For Nb2WMo (Pmm2), the aim was to find the pressure at which the change in volume per atom reaches -4.30 %, to within 0.20 %. The calculations were made with WC in SIESTA. The calculations can only be carried out at 4, 8, 12 and 16 GPa, so the answer is limited to these settings.

At 4 GPa, the first calculation gave -1.58 %.

With the extreme setting of the first run giving too high a result, every remaining candidate lay on a single side of it. Of these, 12 GPa was tried next, and the calculation returned -4.39 %.

With this result the target is met within the tolerance, after two runs.

An interpolation between the runs puts the setting for exactly -4.30 % at about 11.74 GPa.